This search seeks the share of Si replaced by Ge at which the density of Si3N4 (Fd-3m) equals 4.462 g/cm³ within 0.100 g/cm³, computed with PBE in Quantum ESPRESSO. Calculations are available only at 0, 16.7, 66.7, 83.3 and 100 %.

A first calculation at 0 % yields 3.942 g/cm³.

The opening run at an extreme setting came out too low, which leaves settings on one side only. At 16.7 %, the value is 4.414 g/cm³.

With this result within tolerance, the search for 4.462 g/cm³ ends.